We require a crystal, from 12 crystals that contain calcium, whose elastic constant C13 is 62.4 GPa (tolerance 3.0 GPa). Each candidate is calculated in turn with SevenNet at the SevenNet-0 level.

Previous calculations provide the formation energy for each candidate, as follows.

| candidate | structure | formation energy (eV/atom) |
|---|---|---|
| SrCaHf2O6 | P4/mmm | -3.341 |
| BaCaCd2O4 | P4/mmm | -1.749 |
| SrCaCr2Bi4 | P4mm | -0.214 |
| Ca2TiNbO6 | P4/mmm | -2.894 |
| Ca2MnFeSi2 | P-4m2 | -0.403 |
| CaHfO2F2 | R3m | -3.581 |
| Ca4As2S | P3m1 | -1.107 |
| Ca2SnPbO6 | P4/mmm | -1.790 |
| CaSnSO2 | P4/mmm | -1.557 |
| SrCaBi | I4/mmm | -0.723 |
| Ca2PbCl6 | P-3m1 | -2.040 |
| Ca2NbSnO6 | P4/mmm | -2.393 |

Among crystals that contain calcium, a higher formation energy has generally gone with a lower elastic constant C13 in earlier results, and the search is steered accordingly.

We began with SrCaCr2Bi4, which gives 21.9 GPa.

Next comes BaCaCd2O4, chosen for its lower formation energy of -1.749 eV/atom because the last result was too low, and it yields 15.3 GPa.

BaCaCd2O4 went the wrong way, against the expected trend. Evidently the formation energy does not decide the matter alone. Next comes SrCaHf2O6, chosen for its lower formation energy of -3.341 eV/atom because the last result was too low, and it yields 79.8 GPa.

The last two results, joined by a straight line, point to a formation energy of about -2.912 eV/atom. Ca2TiNbO6, with -2.894 eV/atom, is the closest remaining candidate and gives 102.0 GPa.

Ca2TiNbO6 departs from the rule of thumb, its result lying further from the target, so the formation energy alone is an imperfect guide. Being too high, this points towards a higher formation energy. The candidate Ca2SnPbO6, with a formation energy of -1.790 eV/atom, gives 60.5 GPa.

The target is met by Ca2SnPbO6, at 60.5 GPa. The search took five runs.